Searching crystals of three elements for a target electronic permittivity

Among 8 crystals of three elements, which reaches an electronic permittivity of 12.9 to within 0.3? Calculations with the unnamed code at the r2SCAN+D3(BJ) level, one crystal at a time, decide it. Prior to these runs, each structure was relaxed with PBE+D3(BJ). Each candidate's band gap, from earlier calculations:

| candidate | band gap (eV) |
|---|---|
| WMoSe4 (P-6m2) | 0.90 |
| Sc2H3Br3 (R32) | 2.24 |
| BiAsF10 (P4/m) | 2.94 |
| Sc2Br3Cl3 (R3) | 3.45 |
| Sc2I3Br3 (R3) | 2.39 |
| SnSeS (P3m1) | 1.04 |
| Sn2SeS3 (P3m1) | 0.91 |
| WMoS4 (P-6m2) | 0.90 |

For crystals of three elements, earlier results mostly pair a larger band gap with a lower electronic permittivity, and this guides the search.

Starting with BiAsF10, the electronic permittivity comes out as 2.2. Too low. Next is WMoSe4, with the smaller band gap of 0.90 eV, giving 13.0. That matches 12.9 within tolerance, and this crystal is the one looked for, found after two runs.